Which pressure gives LiAuO (Fddd) a volume per atom of 11.81 Å³? The tolerance is 0.10 Å³. Runs with PBE in VASP settle this. Runs are available only at the following settings: 0, 5, 10, 15 and 20 GPa.

Starting at 0 GPa gives a value of 13.28 Å³. The value so far is too high. It is known that pressure lowers the volume per atom. The next setting is chosen on the side this points to. That setting is 10 GPa. It gives 11.84 Å³. This lies within the tolerance, and the search ends.